Using UPET with PET-MAD-S 1.6+D3(BJ), candidates from 11 crystals that contain tellurium are calculated one by one until one has a density of 6.19 g/cm³ within 0.05 g/cm³. Known values of mean atomic mass for the candidates are as follows.

| candidate | mean atomic mass (u) |
|---|---|
| YCuTe2 (P3m1) | 102 |
| In2TeSe (Cm) | 109 |
| Sb2Te2Se (Cm) | 116 |
| CdHgTeS (P3m1) | 118 |
| GaTe (C2/m) | 99 |
| AlAgTe2 (I-42d) | 98 |
| Ga8Te3Se5 (P3m1) | 83 |
| In4Te2SeS (P3m1) | 103 |
| BiAsTe2Se (R3m) | 124 |
| ZnCdTe2 (R3m) | 108 |
| Zn2BeHg2Te5 (R3m) | 118 |

Among crystals that contain tellurium, earlier results show that a higher mean atomic mass mostly goes with a higher density, and the choice follows this.

The first candidate is AlAgTe2, and its density comes out as 5.38 g/cm³. Below target, so the search moves to a higher mean atomic mass: Sb2Te2Se at 116 u gives 6.17 g/cm³. The search ends here, after two runs: this crystal meets the target, 6.19 g/cm³.